The question is which of 10 crystals that contain gold has a static permittivity of 14.24, within 0.20. The static permittivity is calculated with PBEsol in VASP 6.6.1, one candidate at a time. The following values of the band gap were calculated earlier. There is one per candidate.

| candidate | structure | band gap (eV) |
|---|---|---|
| AlAuS2 | P6_3/mmc | 1.403 |
| AuCl | I4_1/amd | 1.435 |
| Ca2AuBrO2 | R-3m | 2.788 |
| Au6AsPS6 | R3 | 1.375 |
| ScAuS2 | R-3m | 0.900 |
| Al2Au2SeS3 | C2 | 1.603 |
| AlAuS2 | R-3m | 1.444 |
| GaAuS2 | R-3m | 0.534 |
| Ba2AuClO2 | R-3m | 2.253 |
| Au3AsS3 | R3c | 1.174 |

Candidates are chosen with one trend in mind. In earlier results for crystals that contain gold, those with a larger band gap mostly show a lower static permittivity.

First, AuCl is calculated. It gives 6.02.

The last result is too low. A smaller band gap should help, so GaAuS2 (0.534 eV) is calculated. It gives 14.31.

This crystal reaches 14.24 within the tolerance. The search stops here.